### Adjusting thickness of a film with (110) faces to reach a chosen ionisation energy in ZnCdTe2 (I-42d)

At which thickness of a film with (110) faces does the ionisation energy of ZnCdTe2 (I-42d) come to 5.233 eV, within 0.003 eV? Calculations with PBEsol, run in Quantum ESPRESSO 7.5, are used to settle this. The available settings are 4.4, 6.7, 8.9 and 11.1 Å, and runs at any other setting are not possible.

The first run, at 11.1 Å, gives 5.188 eV.

With the starting setting at the edge of what is available and its result below the target, the search can only proceed in one direction. It moves to 8.9 Å, where the calculation returns 5.231 eV. The result is within the tolerance, so the workflow accepts it and stops the search.